### Adjustment of biaxial strain in the (001) plane to reach the required density of InAg6Sn (P4/mmm)

The objective was a density of 10.25 g/cm³ (tolerance 0.02 g/cm³) for InAg6Sn (P4/mmm), adjusted through the biaxial strain in the (001) plane. Runs were done in the unnamed code with PBEsol. The available runs covered -4.5, -3, -1.5 and 0 %, and nothing in between or beyond.

The first run, at 0 %, gave 10.17 g/cm³. The last result was too low. The next setting, -3 %, was chosen on the side indicated by the fact that stretching a crystal usually lowers its density. It gave 10.37 g/cm³. A straight-line estimate through the last two results gave roughly -1.2 %. Rounded to the nearest available setting, -1.5 %, this yielded 10.24 g/cm³. This satisfied the target value, 10.25 g/cm³, within the tolerance. The search was stopped after three runs.